### Choice of the biaxial strain in the (001) plane for a prescribed band gap of ZrHf2TiO8 (P2)

We determine the biaxial strain in the (001) plane at which the band gap of ZrHf2TiO8 (P2) reaches 3.302 eV within 0.020 eV, using PBEsol calculations in GPAW 26.7.0. Calculations are available only at the following settings: -2, -1, 0, +1 and +2 %.

At +2 %, the initial calculation yields 2.812 eV. An extreme setting was tried first. Its result was too low, which leaves only the settings on one side of it. Of these, +1 % is run next and gives 2.921 eV. From a straight line through the last two runs, the target lies at about −2.5 %. The run at −2 %, the closest available setting, gives 3.295 eV. With this result inside the tolerance, the search concludes after three runs.